Search among crystals of space group P-3m1 for a given maximum zone-centre phonon frequency without LO shift

I want to find which of the 9 crystals of space group P-3m1 reaches a maximum zone-centre phonon frequency without LO shift of 195.91 cm⁻¹, within 20.00 cm⁻¹. To answer this I calculate one candidate at a time with HSE06 in the unnamed plane-wave code.

For each candidate I already have the mean atomic mass:

| candidate | mean atomic mass (u) |
|---|---|
| Ba2MgS3 | 66 |
| ZrTiC2 | 41 |
| Al3Pd2 | 59 |
| Ti2VC3 | 30 |
| AlCo2Ge2 | 58 |
| Al3Co2 | 40 |
| Al3Ni2Rh | 50 |
| Al3Ru2 | 57 |
| In3Ni2 | 92 |

Earlier results for crystals of space group P-3m1 show that those with a higher mean atomic mass mostly have a lower maximum zone-centre phonon frequency without LO shift. This relation guides the choice among the candidates.

I began with Al3Ru2. Its maximum zone-centre phonon frequency without LO shift comes out as 367.92 cm⁻¹. That is too high, so the next candidate should have a higher mean atomic mass. I chose Ba2MgS3, whose mean atomic mass is 66 u. It gives 296.02 cm⁻¹. The value lies above the target, which points to a higher mean atomic mass. The next candidate is In3Ni2, with 92 u, and it yields 207.87 cm⁻¹. This is the crystal I was looking for, so the search ends here.